### A worked search: matching a target band gap among crystals of space group Pmm2

We want to find, among 12 crystals of space group Pmm2, a crystal with a band gap of 4.302 eV, allowing 0.100 eV either way. The band gap is calculated for one candidate after another with GLLB-SC in GPAW. The structures used here were relaxed beforehand with PBEsol, another method.

Before starting, it helps to list what we already know: the mean atomic mass of every candidate.

| candidate | mean atomic mass (u) |
|---|---|
| ZrSnPb2O6 | 72 |
| MgZnSeS | 50 |
| BeCd2HgSe4 | 94 |
| Ga3As2P | 65 |
| MgZr2PbS6 | 61 |
| CaCdAsI | 89 |
| BeCd2HgS4 | 70 |
| Ba2TiSnO6 | 54 |
| Zn2BeHgTe2Se2 | 94 |
| Zn6Te2SeS3 | 69 |
| Ba2ZrTiO6 | 51 |
| Be2Cd4Te5Se | 99 |

When we look at earlier results for crystals of space group Pmm2, a higher mean atomic mass tends to go with a smaller band gap. That gives us a sensible way to choose. Starting with BeCd2HgSe4, we get a band gap of 1.251 eV. We are below the target, so we go to Ba2ZrTiO6, whose mean atomic mass of 51 u is lower. This gives 4.543 eV. A linear estimate from the last two results suggests a mean atomic mass of about 54 u. Among the crystals still left, Ba2TiSnO6 is nearest, at 54 u. Its result is 4.281 eV. This crystal matches the target closely enough, and the search is complete.